## Control of the pressure to set the mean nearest-neighbour distance of ZnSiN2 (P-6m2)

The target is a mean nearest-neighbour distance of 1.8084 Å ± 0.0007 Å for ZnSiN2 (P-6m2). The pressure is varied and each setting is evaluated with PBE+D3(BJ) in VASP. Calculations are available only at the following settings: 0, 1.5, 3 and 6 GPa.

An initial run at 0 GPa gives 1.8127 Å. The result so far is too high. Given that pressure usually brings the atoms closer together, 3 GPa is chosen next and yields 1.8049 Å. The linear estimate is 1.7 GPa. The nearest setting, 1.5 GPa, is calculated next and gives 1.8087 Å. This lies within the tolerance, and the search ends.

All runs described above are listed below in the order performed.

| pressure (GPa) | mean nearest-neighbour distance (Å) |
|---|---|
| 0 | 1.8127 |
| 3 | 1.8049 |
| 1.5 | 1.8087 |